# A screen of crystals of space group C2 that contain phosphorus for a chosen minimum optical phonon frequency

Which of 13 crystals of space group C2 that contain phosphorus has a minimum optical phonon frequency of 42.8 cm⁻¹, within 4.0 cm⁻¹? Candidates were calculated one after another with PET-MAD-S 1.6 in UPET.

As a starting point, the following table gives the mean nearest-neighbour distance of each candidate from earlier calculations.

<table>
<tr><th>candidate</th><th>mean nearest-neighbour distance (Å)</th></tr>
<tr><td>Sc2In2P3F3</td><td>2.27</td></tr>
<tr><td>Cd2Si2Sb3P</td><td>2.47</td></tr>
<tr><td>Si3Ge3P8</td><td>2.28</td></tr>
<tr><td>In2AsP</td><td>2.58</td></tr>
<tr><td>Cd2Si2AsP3</td><td>2.35</td></tr>
<tr><td>Ta2Nb2AsP3</td><td>2.54</td></tr>
<tr><td>Ga2AsP</td><td>2.39</td></tr>
<tr><td>Cd2Sn2AsP3</td><td>2.55</td></tr>
<tr><td>Cd2Sn2Sb3P</td><td>2.67</td></tr>
<tr><td>B5As2P3</td><td>1.98</td></tr>
<tr><td>Nb4AsP3</td><td>2.55</td></tr>
<tr><td>Al2AsP</td><td>2.40</td></tr>
<tr><td>Cd2Ge2AsP3</td><td>2.41</td></tr>
</table>

In earlier results for crystals of space group C2 that contain phosphorus, those with a larger mean nearest-neighbour distance were mostly found to have a lower minimum optical phonon frequency, and the candidates were selected accordingly.

With Ta2Nb2AsP3 as the first candidate, the minimum optical phonon frequency is 104.0 cm⁻¹.

With the value above the target, we turned to In2AsP, whose mean nearest-neighbour distance is larger at 2.58 Å, giving 54.4 cm⁻¹.

Next, Cd2Sn2Sb3P was chosen for its larger mean nearest-neighbour distance of 2.67 Å, since the previous value was too high. It yields 42.6 cm⁻¹.

After three runs, Cd2Sn2Sb3P gives 42.6 cm⁻¹, which meets the target of 42.8 cm⁻¹.